## The thickness of a film with (111) faces that gives TiH2 (fluorite) a chosen density of states near the Fermi level

At which thickness of a film with (111) faces does the density of states near the Fermi level of TiH2 (fluorite) reach 0.75 states/eV per atom? A deviation of 0.01 states/eV per atom is allowed. The runs use LDA in CP2K. The crystal structures were relaxed beforehand with PBE. The settings at which a calculation may be performed are restricted to 7.7, 10.2, 12.8 and 15.3 Å.

The search begins at 7.7 Å. There the value is 0.79 states/eV per atom. The first run used a setting at one end of the range. Its result was too high. Only settings on one side remain. The next run uses 10.2 Å. It gives 0.78 states/eV per atom.

The direction was right. The step was too short. So 15.3 Å is next, and it gives 0.71 states/eV per atom. Now the target is enclosed by the runs at 10.2 Å and 15.3 Å. The next setting, 12.8 Å, sits between them. It gives 0.74 states/eV per atom. This result is within the tolerance. In total the search used four runs.